### Choosing the biaxial strain in the (001) plane at which HfTiB2 (P2_1/m) attains a required volume per atom

We want the biaxial strain in the (001) plane at which HfTiB2 (P2_1/m) has a volume per atom of 11.18 Å³, within 0.02 Å³. To find it, runs are made with LDA in SIESTA. Runs are possible at -1, -0.5, 0, +0.5 and +1 % and at no other settings.

At 0 %, the starting point, the result is 11.34 Å³.

The current value is too high. It is known that stretching a crystal usually gives it more volume, so the appropriate next step is -1 %, for which the value is 11.18 Å³. That is close enough to the target to count, and the search ends here.